Our candidates are 9 crystals that contain aluminium. The goal is a shear modulus of 79.59 GPa, within 4.00 GPa. Each calculation uses SevenNet-l3i5 in SevenNet and covers one crystal.

Earlier calculations give the volume per atom of each candidate. Here they are.

```
candidate         structure  volume per atom (Å³)
Sc3AlN4               Pm-3m                 10.93
Na6ZnAl2               C2/m                 27.71
TiAl4C4               P-3m1                 11.29
BaAl2Ga2               C2/m                 23.43
Mg3Al2O6                R3m                 10.77
AlGaCo         half-Heusler                 15.18
Zr5AlSiC3               R3m                 16.21
ScAlCu2O4             P-3m1                 11.62
TaNbAl2Pb4O12        I4/mmm                 12.64
```

Earlier results for crystals that contain aluminium link the two properties the opposite way: a larger volume per atom mostly comes with a lower shear modulus. This holds for crystals that contain aluminium, and we use it to guide the choice.

First candidate: BaAl2Ga2. Its shear modulus is 15.10 GPa.

That is too low. So next we pick a crystal with a smaller volume per atom: Zr5AlSiC3, at 16.21 Å³. It gives 82.06 GPa.

This is the crystal we were looking for.